With PBE in VASP, the Debye temperature of 8 crystals of three elements is calculated in turn to find one within 9.00 K of 447.56 K. Known values of volume per atom from earlier calculations:

```
candidate              volume per atom (Å³)
K2AgBi (Cmcm)                          37.1
Ga3BiAs2 (I-4m2)                       26.8
LiPSe2 (C2/m)                          21.9
Ba4SeO3 (Pm-3m)                        26.4
MgCuSn (half-Heusler)                  20.3
Li3AgO3 (P4_2/mnm)                     10.9
Sc3GaC (Pm-3m)                         18.0
CuIrW2 (Pmm2)                          14.7
```

The choice is guided by earlier results for crystals of three elements: where the volume per atom is larger, values of Debye temperature are mostly lower.

The first result, for MgCuSn, is 301.76 K. That is too low, so a crystal with a smaller volume per atom comes next: CuIrW2, with 14.7 Å³. It gives 339.65 K. Too low. Moving to a smaller volume per atom, the next candidate is Li3AgO3 (10.9 Å³), which yields 444.93 K. Being close enough to 447.56 K, this crystal ends the search.